The aim here is an in-plane stress of −7.3 GPa for ScGa2InO6 (P-3m1), to within 0.6 GPa, by adjusting the biaxial strain in the (0001) plane. Each trial is a calculation with PBEsol in VASP 6.6.1. Only the following settings can be computed: -2, -1, +1 and +2 %.

The search opens at −1 %, with a result of −3.3 GPa. With the current result too high, physics offers a clear hint: more stretching needs more tensile stress. Following that hint, the search moves to −2 %, which gives −6.9 GPa. This is close enough to the target of −7.3 GPa, so the search stops after two runs.